## Finding a set volume per atom among crystals that contain selenium

This search covers 9 crystals that contain selenium. The target volume per atom is 18.3 Å³, within 0.5 Å³. Candidates are calculated one after the other with MACE-MPA-0 in MACE.

The table gives the known mean atomic mass of each candidate.

| candidate | structure | mean atomic mass (u) |
|---|---|---|
| ZnHgSeO | P3m1 | 90.23 |
| TiCrSe2 | P-3m1 | 64.45 |
| Mg2ZnCdSe4 | I-42m | 67.79 |
| GeSe4C | Cc | 66.75 |
| Zn2CdTe2Se | Cm | 96.22 |
| In4Te2SeS | Pm | 103.19 |
| Mg2HgTe2Se | I-4m2 | 97.23 |
| Li3AlGa2Se3S3 | Cm | 43.36 |
| Al4AsPSe3 | P-6m2 | 50.08 |

The choice uses a trend seen before in crystals that contain selenium. Crystals of this kind with a higher mean atomic mass mostly have a larger volume per atom. Al4AsPSe3 is calculated first. The volume per atom is 22.7 Å³. This is too high. The next choice is Li3AlGa2Se3S3, whose mean atomic mass is lower, at 43.36 u. It gives 17.9 Å³. This is the crystal we were looking for. No further candidate is needed.